Question: at which share of K replaced by Rb does the density of K3Cr2AgO8 (P-3m1) reach 3.243 g/cm³, within 0.030 g/cm³? Calculations with PBE in GPAW 26.7.0 answer it. The calculations can be done at 0, 33.3, 66.7 and 100 % and at no other setting.

The first run is at 33.3 %. It gives 3.475 g/cm³. A second run is needed to find the direction, since the value is too high. At 66.7 % it gives 3.694 g/cm³. The last step went the wrong way. The next run is at 0 %, on the other side. It gives 3.240 g/cm³. The target was 3.243 g/cm³. This result is within the tolerance, so the search ends. Exactly 3.243 g/cm³ lies at roughly 0.4 %, by interpolation between the runs.